I searched for the share of As replaced by Sb that gives Al4As3P (I-42m) a lattice parameter a of 5.673 Å, accepting a deviation of 0.020 Å. All runs used MACE-MPA-0 with MACE. Please keep in mind that only 0, 33.3, 66.7 and 100 % can be computed. Intermediate settings are not accessible.

At 66.7 %, the calculation gives 5.887 Å. The value is above the target. Since one point does not indicate the direction, I tried 33.3 % next, which gave 5.761 Å. A straight line through the last two runs reaches the target at about 10 %. The nearest available setting is 0 %, which gave 5.661 Å. At 0 %, the result of 5.661 Å meets the target of 5.673 Å. This took three runs.

For completeness, the runs are listed here in the order in which they were done.

| share replaced (%) | a (Å) |
|---|---|
| 66.7 | 5.887 |
| 33.3 | 5.761 |
| 0 | 5.661 |